## Finding among crystals of 5 elements a crystal with a target effective electron mass

Out of 9 crystals of 5 elements, the aim was to find one with an effective electron mass of 0.82 mₑ, allowing 0.03 mₑ. Candidates were calculated one after another with r2SCAN in the unnamed code.

Before the search, we gathered the band gap of each candidate from earlier calculations:

```
candidate             band gap (eV)
Na3LiH8Cl4O4 (C2/m)            5.83
BaSrCa2Nb2O9 (P-3m1)           3.61
PbP2H5CI3 (Amm2)               1.12
CdAgAuSiS4 (I-4)               0.99
ZnCd8Hg3Se10S2 (P1)            0.67
ZrHfSiGeO8 (I-4)               4.75
Cu2HgSiSeS3 (Cm)               0.59
AlGa2InSbAs3 (Pm)              0.66
CaLaAgTeO6 (F-43m)             0.66
```

Earlier data on crystals of 5 elements showed a larger band gap mostly paired with a larger effective electron mass. The next candidate was chosen with this in mind.

We began with ZrHfSiGeO8 and obtained 2.35 mₑ. Since the last result was too high, a candidate with a smaller band gap was taken. For Cu2HgSiSeS3 (0.59 eV), 0.15 mₑ was obtained. The value lay below the target, so the search moved to a larger band gap. For BaSrCa2Nb2O9, with 3.61 eV, the calculation gave 0.83 mₑ. The value was close enough to 0.82 mₑ, and the search stopped with this crystal.